Among 12 films that contain germanium, one is sought whose electron affinity lies within 0.090 eV of 5.227 eV. The electron affinity is obtained candidate by candidate from WC calculations in GPAW. The calculations start from structures relaxed beforehand with r2SCAN. Values of the band gap from earlier calculations are given for each candidate in the table below.

| candidate | crystal structure | film | band gap (eV) |
|---|---|---|---|
| Mg2Ge(111) | antifluorite | 3.7 Å | 0.7 |
| GePb2C(11-20) | R3m | 4.0 Å | 0.5 |
| ZrGeO4(010) | P2_1/c | 9.3 Å | 2.9 |
| GeSnTeSe(11-20) | R3m | 8.4 Å | 0.7 |
| Al2SiGeO7(010) | Cm | 3.9 Å | 1.3 |
| Ge2BiSbTe5(010) | Cm | 9.1 Å | 0.2 |
| GeO2(001) | P4_12_12 | 18.0 Å | 2.2 |
| Si3GeSn2(11-20) | P3m1 | 8.2 Å, H-capped | 1.0 |
| Si4GeSn(010) | Imm2 | 12.0 Å, H-capped | 0.4 |
| TiGeO4(010) | Cmmm | 13.0 Å | 1.3 |
| MgGeO3(001) | Pnma | 7.4 Å | 1.9 |
| SiGeO4(100) | Cmmm | 9.2 Å | 2.5 |

The choice is guided by earlier results for films that contain germanium, in which a larger band gap is mostly accompanied by a larger electron affinity.

1. The first calculation, for Al2SiGeO7(010), yields 4.437 eV.
2. The result falls short of the target. The next candidate is therefore MgGeO3(001), whose band gap is larger at 1.9 eV, and it yields 4.813 eV.
3. Linear estimation from the last two results points to a band gap near 2.6 eV. SiGeO4(100), whose band gap is 2.5 eV, is the closest left, and it gives 5.242 eV.

With the target of 5.227 eV met within the tolerance, the search ends here, after three runs, with this crystal.